In this example we had 12 crystals that contain nickel and wanted to find one with a density of 16.3 g/cm³, within 0.4 g/cm³. We calculated the density with AM05 in SIESTA, one candidate at a time. Before starting, we collected the known mean atomic mass of each candidate in a table.

<table>
<tr><th>candidate</th><th>structure</th><th>mean atomic mass (u)</th></tr>
<tr><td>CoNiTe4</td><td>P-3m1</td><td>104.67</td></tr>
<tr><td>Ni2W3</td><td>Immm</td><td>133.78</td></tr>
<tr><td>FeNi2</td><td>cubic Laves</td><td>57.74</td></tr>
<tr><td>Zr3NiSi4</td><td>Pm</td><td>55.59</td></tr>
<tr><td>Ti2NiMo</td><td>Heusler</td><td>62.59</td></tr>
<tr><td>Ni3Au</td><td>Cu3Au type</td><td>93.26</td></tr>
<tr><td>Al2NiRh</td><td>Heusler</td><td>53.89</td></tr>
<tr><td>NiSb</td><td>NiAs type</td><td>90.23</td></tr>
<tr><td>AlIn3Ni2</td><td>Cmmm</td><td>81.47</td></tr>
<tr><td>NiPt</td><td>R-3m</td><td>126.89</td></tr>
<tr><td>LaNiO3</td><td>R-3c</td><td>49.12</td></tr>
<tr><td>CoNiCu</td><td>C2</td><td>60.39</td></tr>
</table>

From earlier results we knew that, for crystals that contain nickel, the density mostly rose with the mean atomic mass. So when we needed a higher density, we looked at candidates with a higher mean atomic mass.

1. We started with FeNi2. Its density was 8.6 g/cm³.
2. The last value was too low, so we looked for a higher mean atomic mass. With 126.89 u, NiPt fit, and it gave 16.3 g/cm³.

That was close enough, and we had found the crystal we were after.